Calculations with PBEsol in Quantum ESPRESSO are used to determine the shear strain between [001] and [010] at which the mean nearest-neighbour distance of MgAlSe2I (P2/m) comes to 2.5698 Å, within a tolerance of 0.0020 Å. The calculations, however, can only be carried out at 0, +1.8, +3.6 and +5.4 %, and at no other settings.

We begin at 0 %, where the calculation yields 2.5932 Å. With the first setting at the end of the range giving a value that is too high, there is only one direction left in which to look. The search therefore continues with +3.6 %, which yields 2.5697 Å.

That is within the tolerance around the target of 2.5698 Å, which brings the search to an end. The runs, interpolated, put the setting for exactly 2.5698 Å at approximately +3.58 %.